Among 13 crystals of two elements, a crystal is sought whose Debye temperature is 484 K, to within 20 K. For this purpose the Debye temperature is calculated candidate by candidate with r2SCAN+D3(BJ) using VASP. The volume per atom of each candidate is known from earlier calculations and is listed in the table below.

| candidate | volume per atom (Å³) |
|---|---|
| InN (wurtzite) | 15.496 |
| InAs (wurtzite) | 28.087 |
| CdSe (wurtzite) | 28.532 |
| SrS (rock salt) | 27.189 |
| TiTe2 (Pa-3) | 27.053 |
| P2O3 (Fd-3m) | 16.450 |
| BSb (zinc blende) | 17.922 |
| AlP (Pa-3) | 18.581 |
| CaH2 (fluorite) | 12.994 |
| SrTe (rock salt) | 37.062 |
| InP (zinc blende) | 25.377 |
| GaSb (wurtzite) | 28.360 |
| Mg3P2 (P-3m1) | 18.942 |

For crystals of two elements, a larger volume per atom has mostly been found to go with a lower Debye temperature in earlier results, and the choice of the next candidate is guided accordingly.

The search begins with AlP, and its Debye temperature is found to be 595 K. A crystal with a larger volume per atom is needed because the last value is too high. The choice falls on TiTe2 (volume per atom 27.053 Å³), which gives 262 K. A linear estimate from the last two results puts the target at a volume per atom of about 21.405 Å³. The closest remaining candidate is Mg3P2 (18.942 Å³), for which 473 K is obtained. With this, the crystal that was sought has been found.